Screening crystals of four elements for a target Young's modulus

Using UPET 0.3.1 with PET-OMAD-S, we calculate the Young's modulus of 12 crystals of four elements, one at a time, until one reaches 81 GPa within 20 GPa. The table below lists the formation energy for every candidate, taken from earlier calculations.

```
candidate    structure  formation energy (eV/atom)
Zr2HfTaN4         P3m1                     −1.7764
ZrTaSiGe          Pmm2                     −0.4229
HfTi2NbSi8          Pm                     −0.6330
Nb3V3CN5            Cm                     −1.1409
AlGa3In2Sb6       P31m                     −0.0918
Sn2Pb2Se3S      I4/mmm                     −0.4851
AlGaIn2As4          Cm                     −0.2589
Mg4Te2SeS         Amm2                     −1.0376
AlGa2In3As6       C222                     −0.2575
Sc4GaInN6           Cm                     −1.3613
Ta3VC2N2          P3m1                     −0.8183
Sb2As2Te5Se         Cm                     −0.0795
```

We are guided by a trend from earlier results for crystals of four elements: a higher formation energy mostly comes with a lower Young's modulus.

We start with Ta3VC2N2, which gives 436 GPa.

To bring the value down, the search moves to a higher formation energy and takes Sb2As2Te5Se (−0.0795 eV/atom), which gives 48 GPa.

By a linear estimate the target lies at a formation energy of about −0.1423 eV/atom. AlGa3In2Sb6 (−0.0918 eV/atom) is the nearest candidate left and gives 58 GPa.

Since the value falls short, we try AlGa2In3As6, whose formation energy is lower at −0.2575 eV/atom. It gives 75 GPa.

This crystal is the one we were looking for, and the search ends here after four runs.